Using GPAW with r2SCAN, the formation energy is calculated for one of 9 crystals of space group Cmc2_1 after another, until one comes within 0.0200 eV/atom of −1.0548 eV/atom.

Below is the mean atomic mass of each candidate, known beforehand.

```
candidate    mean atomic mass (u)
GeSnSe2                     87.32
NaCuO2                      29.63
Zn2CdSe3                    80.01
MgZnCdTeSe2                 81.27
Zn2CdTe3                   104.33
ZrTi3Si4                    43.40
AlGa2As3                    65.20
Zn2CdS3                     56.56
Si2N2O                      20.04
```

The choice here is guided by earlier results for crystals of space group Cmc2_1, where a higher mean atomic mass has mostly come with a higher formation energy.

First up is Si2N2O, with a result of −1.7623 eV/atom.

Since the result is below the target, a crystal with a higher mean atomic mass comes next. AlGa2As3, at 65.20 u, gives −0.5059 eV/atom.

Drawing a straight line through the two latest results, the target should lie near a mean atomic mass of 45.47 u. The closest remaining candidate is ZrTi3Si4 (43.40 u), which yields −0.8179 eV/atom.

A straight line through the last two results puts the target at a mean atomic mass of about 26.85 u. Of the candidates left, NaCuO2 comes nearest, at 29.63 u, and gives −1.0421 eV/atom.

This is the crystal that was being looked for, so the search ends here.